We search 9 crystals of three elements for a Fermi velocity of 6.557 ×10⁵ m/s, within 0.070 ×10⁵ m/s, calculating one candidate at a time with LDA in CP2K. The calculations start from crystal structures that PBE+D3(BJ) has already relaxed.

The table lists the mean atomic mass of each candidate, which we already know.

| candidate | structure | mean atomic mass (u) |
|---|---|---|
| Fe2PBr | P4mm | 56 |
| VTeSe | P3m1 | 86 |
| CuSnO2 | P4mm | 54 |
| MoAsI | R3m | 99 |
| Fe2AsI | P4mm | 78 |
| CoSO | P3m1 | 36 |
| VSeS | P3m1 | 54 |
| YInCl2 | R3m | 69 |
| In2BiSb | P4mm | 140 |

Among crystals of three elements, a higher mean atomic mass mostly goes with a higher Fermi velocity, according to earlier results. This guides our next pick.

1. We begin the search with CuSnO2 and obtain 3.486 ×10⁵ m/s.
2. We need a higher value, so we choose In2BiSb, with a higher mean atomic mass of 140 u. Its result is 6.542 ×10⁵ m/s.

This is the crystal we are looking for, so the search stops here.